The task is to find which of 9 crystals of space group Pmc2_1 has a band gap of 0.5 eV, within 0.1 eV. We calculate the band gap for one candidate at a time with r2SCAN+rVV10 in VASP. Here are the mean nearest-neighbour distances of the candidates, all from earlier calculations.

```
candidate,mean nearest-neighbour distance (Å)
Te,2.93
Ge2TeSe,2.60
Ge2SeS,2.46
SrPbO2,2.39
Ge4Te3Se,2.70
GeSnSe2,2.60
GeSnTeSe,2.65
W2TeS3,2.45
Sn2SeS,2.66
```

The choice is guided by what earlier results show for crystals of space group Pmc2_1: where the mean nearest-neighbour distance is larger, the band gap is mostly smaller. The search begins with Ge2SeS. Its band gap is 1.2 eV. We are above the target. The next crystal, Ge4Te3Se, has a larger mean nearest-neighbour distance (2.70 Å) and gives 0.5 eV. This is the crystal we were looking for, so the search stops here.